**Choosing the pressure that gives KMg4As2P (P4/mmm) a target minimum direct gap**

We want the pressure that brings the minimum direct gap of KMg4As2P (P4/mmm) to 1.580 eV, with a tolerance of 0.020 eV. To find it, we run calculations with r2SCAN in VASP at several settings. Only the settings 0, 1, 2, 3 and 4 GPa are open to us, so we work with these.

Run one is at 0 GPa and yields 1.736 eV.

We began at one end of the range and got a value above the target. The search can only continue in one direction now. Trying 2 GPa gives 1.511 eV.

A straight line through the last two runs reaches the target at about 1.4 GPa. The nearest available setting is 1 GPa, and it gives 1.619 eV.

The target of 1.580 eV lies between the results for 1 GPa and 2 GPa, which are neighbours among the available settings, but neither result is within the tolerance. The closest is 1 GPa, with 1.619 eV. A straight line between the two results would reach the target at about 1.4 GPa.